Selection of crystals with the fcc structure by linear thermal expansion coefficient at 300 K

The search looked for a linear thermal expansion coefficient at 300 K of 14.22 ×10⁻⁶/K, within 0.40 ×10⁻⁶/K, among 9 crystals with the fcc structure. Each candidate was calculated in turn in Quantum ESPRESSO at the PBEsol level. Below, each candidate is listed with its Debye temperature, taken from earlier calculations.

| candidate | elastic Debye temperature (K) |
|---|---|
| Zr | 260 |
| Ca | 217 |
| Ti | 366 |
| Ir | 449 |
| Rh | 521 |
| Au | 150 |
| Hf | 226 |
| Ag | 237 |
| Re | 411 |

For crystals with the fcc structure, earlier results indicated that the linear thermal expansion coefficient at 300 K was mostly smaller where the Debye temperature was higher. This rule guided the search.

The first candidate was Ir, whose linear thermal expansion coefficient at 300 K came out as 6.10 ×10⁻⁶/K. A candidate with a lower Debye temperature was needed because the result was too low. Zr, with 260 K, gave 7.29 ×10⁻⁶/K. Since the value fell short of the target, the next candidate was Au, with a lower Debye temperature of 150 K. Its result was 14.25 ×10⁻⁶/K. As this crystal met the target of 14.22 ×10⁻⁶/K, it was taken as the result of the search.